For ZrHfNi2Si4 (Pm), we look for the biaxial strain in the (001) plane that brings the volume per atom to 14.02 Å³, allowing a tolerance of 0.01 Å³. Each run is a PBEsol calculation in VASP 6.6.1. We are restricted here to a fixed set of settings, namely -0.75, 0, +0.75 and +1.5 %.

At 0 %, the first calculation yields 13.92 Å³. We know that stretching a crystal usually gives it more volume. With the current value too low, this points to +0.75 % as the next setting, and the run there gives 14.01 Å³. This is within the tolerance, so the search ends here.